The question: at which biaxial strain in the (0001) plane does the mean nearest-neighbour distance of Si3Ge3N8 (P31c) reach 1.778 Å, within 0.001 Å? We answer it with PBEsol calculations in VASP 6.6.1. Only 0, +1, +2 and +3 % can be used as settings.

Starting at 0 % gives 1.764 Å.

The value so far is too low. Since stretching a crystal usually moves its atoms apart, the next setting is +1 %. It gives 1.771 Å.

Draw a straight line through the last two points. It hits the target near +2.0 %. The next run is at +2 % and gives 1.778 Å.

The target of 1.778 Å is met at +2 %, with 1.778 Å.